Runs with PBEsol in CP2K 2026.2 are used to pin down the share of Sc replaced by Lu at which the volume per atom of YSc3O6 (R3) equals 13.1 Å³, to within 0.1 Å³. Runs can only be done at 0, 33.3, 66.7 and 100 %. Nothing in between is available.

First run at 100 %: 14.4 Å³. As the opening run used the end-most setting and the result was too high, the search can only go one way from here. 66.7 % gave 14.0 Å³. The change was in the right direction but too small, so 0 %, further along, is tried next. It gives 12.5 Å³. By a linear estimate the target sits at about 27 %, so the next run is at the nearest available setting, 33.3 %. Result: 13.2 Å³. That is near enough to 13.1 Å³. Search finished after four runs.

Summary of the runs, in chronological order:

```
share replaced (%)  volume per atom (Å³)
100                                 14.4
66.7                                14.0
0                                   12.5
33.3                                13.2
```